The volume per atom of Si4GeSnC2 (Pm) should reach 17.039 Å³, within 0.050 Å³. The biaxial strain in the (100) plane needed for this is found from PBEsol calculations in VASP. Calculations are available only at the following settings: 0, +1.5, +3 and +4.5 %.

At 0 %, the first run yields 16.099 Å³. The result is too low, and because stretching a crystal usually gives it more volume, the next setting is +3 %. It yields 16.692 Å³.

A straight line through the last two runs reaches the target at about +4.8 %. The nearest available setting, +4.5 %, gives 17.054 Å³. The result meets the target of 17.039 Å³ within the tolerance, so no further run is needed. The search took three runs.